Here the aim is to adjust the thickness of a hydrogen-capped film with (111) faces until the ionisation energy of Si (diamond) comes within 0.002 eV of 4.945 eV. Each run is a calculation with SCAN in GPAW 26.7.0. The available settings are limited to 9.4, 12.6, 15.7 and 18.8 Å, and the answer must be sought among these.

At 15.7 Å, the calculated value is 4.941 eV. Because the value is too low and one run gives no sense of direction, we make a second run, at 9.4 Å. This gives 5.014 eV.

The runs at 9.4 Å and 15.7 Å lie on either side of the target. We therefore choose 12.6 Å, which lies between them, and obtain 4.946 eV. This is within the tolerance of the target, so the search ends here after three runs.